Among 9 crystals that contain beryllium, a density of 4.469 g/cm³ (tolerance 0.090 g/cm³) is sought. Each candidate is calculated in turn with PBE using VASP 6.6.1. Known values of mean atomic mass for the candidates:

| candidate | structure | mean atomic mass (u) |
|---|---|---|
| BeH2 | Cmme | 3.7 |
| BaBe3 | Fm-3m | 41.1 |
| ZrBeF4 | F-43m | 29.4 |
| PrBe3Si | I4mm | 39.2 |
| Be2SbP3 | Cmmm | 38.8 |
| BeAl2 | cubic Laves | 21.0 |
| Be2CN | P-6m2 | 11.0 |
| Be2SbP3 | Cmm2 | 38.8 |
| ZnBe2O3 | Cc | 21.9 |

For crystals that contain beryllium, previous results link a higher mean atomic mass to a higher density in most cases, which informs the next choice.

Starting with BeAl2 gives a density of 2.183 g/cm³. Too low. The next choice is PrBe3Si, whose mean atomic mass is higher at 39.2 u. It yields 4.429 g/cm³. This crystal meets the criterion, so no further candidates are checked.